Target: a maximum zone-centre phonon frequency without LO shift of 682.9 cm⁻¹, within 30.0 cm⁻¹. The candidates are 12 crystals of space group R3m. We run PBE calculations in the unnamed plane-wave code, one crystal after another.

We already have volumes per atom for all candidates from earlier calculations. They are listed below.

| candidate | volume per atom (Å³) |
|---|---|
| Si4PbC5 | 11.956 |
| Hg5Te2S3 | 30.721 |
| GaInBiP | 29.719 |
| Sc2CO | 15.242 |
| Pb4TeSeS2 | 29.763 |
| EuCdTeS | 27.922 |
| SiPb3 | 37.258 |
| Zn5Te2S3 | 23.751 |
| Si3Ge | 21.176 |
| TaNbSiC | 14.225 |
| Si2GeN4 | 9.014 |
| Cd5Te2S3 | 29.873 |

The choice is guided by earlier results for crystals of space group R3m. They show that a larger volume per atom mostly comes with a lower maximum zone-centre phonon frequency without LO shift.

We start with GaInBiP. The result is 303.6 cm⁻¹.

The value falls short. Sc2CO has a smaller volume per atom, namely 15.242 Å³. We calculate it and get 660.1 cm⁻¹.

The result is close enough to the target. So this crystal is the one we wanted.